Calculations with PBEsol in Quantum ESPRESSO determine the pressure at which the linear thermal expansion coefficient at 300 K of InN (wurtzite) comes to 3.1 ×10⁻⁶/K, within 0.1 ×10⁻⁶/K. Runs are available only at 0, 1.5, 3 and 6 GPa.

A first calculation at 0 GPa yields 3.8 ×10⁻⁶/K. With the extreme setting, the first result was too high. The search therefore continued on the one remaining side with 1.5 GPa, which gave 3.4 ×10⁻⁶/K. A straight line through the last two runs reaches the target at about 2.6 GPa. The nearest available setting, 3 GPa, gives 3.1 ×10⁻⁶/K. This lies within the tolerance of the target, so the search ends.